The share of Si replaced by Ge at which Si (diamond) reaches a target lattice parameter a

The task: find the share of Si replaced by Ge at which Si (diamond) has a lattice parameter a of 5.519 Å, to within 0.020 Å. We compute with r2SCAN in GPAW. Runs are possible at 0, 12.5, 50, 75 and 100 %, and at no other setting.

At 0 %, the first calculation yields 5.449 Å. We start at the end of the available settings, and the value comes out too low. The remaining settings all lie on one side, so we take 50 % next and find 5.559 Å. The target lies between the results at 0 % and 50 %, so we run at 12.5 %, between them. It gives 5.476 Å. Between the neighbouring settings 12.5 % and 50 % the result passes the target 5.519 Å, but neither run lands within the tolerance. Of the two, 50 % gives the closer value, 5.559 Å. Interpolating linearly, we place the target at roughly 32 %.